**The effective hole mass of crystals that contain nitrogen: looking for a match**

Which of 12 crystals that contain nitrogen has an effective hole mass of 1.47 mₑ, within 0.04 mₑ? The effective hole mass is calculated with GLLB-SC in GPAW, one candidate at a time. The atomic positions and cell shapes come from a prior relaxation at the rev-vdW-DF2 level.

The table below lists the candidates together with their minimum direct gap, as obtained in earlier calculations.

\begin{tabular}{lr}
\hline
candidate & minimum direct gap (eV) \\
\hline
Ge2NCl (Pmn2\_1) & 1.593 \\
FeTe2C2N2 (C2/m) & 1.699 \\
B6SbN5 (R32) & 1.933 \\
BN (Fmm2) & 7.234 \\
GaB3P2N2 (P3m1) & 0.327 \\
AlBN2 (Amm2) & 5.454 \\
MoSiN2Cl4 (Amm2) & 3.237 \\
HgPI2N (Amm2) & 1.976 \\
Ge2BrN (Pmn2\_1) & 1.613 \\
B6PN5 (R32) & 3.472 \\
Ge2NF (Pmn2\_1) & 1.462 \\
Ge2IN (Pmn2\_1) & 1.541 \\
\hline
\end{tabular}

Previous results for crystals that contain nitrogen reveal that the minimum direct gap and the effective hole mass tend to rise together, those with a larger minimum direct gap mostly having a larger effective hole mass. This helps to narrow the search.

Beginning with GaB3P2N2, the effective hole mass is found to be 0.12 mₑ. Too low, then. Moving to a larger minimum direct gap leads to AlBN2 (5.454 eV), for which the calculation returns 1.46 mₑ. This crystal is therefore the one sought, and the search ends here.